At which pressure does the minimum direct gap of HC5SIO (P2_1/c) come to 0.84 eV, within 0.02 eV? This was answered with rVV10 calculations in VASP 6.6.1. Runs were possible only at 0, 1.5, 3, 4.5 and 6 GPa.

The first run, at 3 GPa, gave 0.47 eV.

The value was below the target. With a single run the direction was unknown, so a second run followed at 6 GPa, giving 0.37 eV.

The result moved away from the target. A run on the other side, at 1.5 GPa, gave 0.61 eV.

The last step went the right way but not far enough, so the next run was at 0 GPa. It gave 0.85 eV.

The tolerance was met at this point, and the search for 0.84 eV was complete.

An interpolation between the runs placed an exact value of 0.84 eV at about 0.06 GPa.